This section records a search for the strain along [1-100] under uniaxial stress at which the transverse strain of Bi4Te3S3 (R3m) equals 0.389 % to within 0.080 %. All runs used PET-MAD-S 1.6+D3(BJ) in UPET. Calculations are possible at -2, -1, +1 and +2 % only, and at no other setting.

At −2 %, the first run gives 0.692 %. The current value is too high. From physics, a crystal that is stretched in one direction usually shrinks across it. The next setting is therefore −1 %, and there the value is 0.349 %. That result lies close enough to the target of 0.389 %, and the search stops after two runs. From an interpolation between the runs, I estimate that exactly 0.389 % is reached near −1.12 %.